At which pressure does the volume per atom of Sr2ZrO4 (I4/mmm) reach 14.597 Å³, within 0.060 Å³? We answer this with PET-MAD-S 1.6 calculations in UPET. The accessible settings are restricted to 0, 4, 8 and 12 GPa.

A first calculation at 4 GPa yields 15.014 Å³. The value is too high. Since pressure lowers the volume per atom, the next setting is 8 GPa, which gives 14.621 Å³. With this result within tolerance, the search for 14.597 Å³ ends.